Which of these 11 crystals that contain mercury has a Young's modulus of 38 GPa, within 1 GPa? We calculate the Young's modulus with SevenNet-l3i5+D3(BJ) in SevenNet, one candidate at a time.

From earlier calculations we already know the volume per atom of every candidate. These values are collected in the following table.

| candidate | structure | volume per atom (Å³) |
|---|---|---|
| ZnHgSeS | R3m | 24.1 |
| Mg6Zn4CdHgO12 | P1 | 12.8 |
| BaHgAsF | P4/nmm | 23.0 |
| Cd3Hg3Se5S | P3m1 | 28.6 |
| Cd3HgTe2Se2 | P3m1 | 31.8 |
| CdHgS2 | P3m1 | 25.7 |
| ZnHgSe2 | P6_3mc | 26.0 |
| MgZn3HgS5 | R3m | 21.3 |
| Zn7HgSe2S6 | Cm | 21.1 |
| Cd7HgSe2S6 | Cm | 26.2 |
| Mg2CdHg2S5 | I-4m2 | 24.3 |

The search is guided by a trend seen in earlier results for crystals that contain mercury, where a larger volume per atom mostly goes with a lower Young's modulus.

We begin with Cd7HgSe2S6, which gives 34 GPa. We fell short, so next comes CdHgS2, whose volume per atom of 25.7 Å³ is smaller. Its result is 35 GPa. That is too low, so we turn to a crystal with a smaller volume per atom: Mg2CdHg2S5, with 24.3 Å³. It gives 38 GPa. This result agrees with 38 GPa within the tolerance, and the search ends with this crystal after three runs.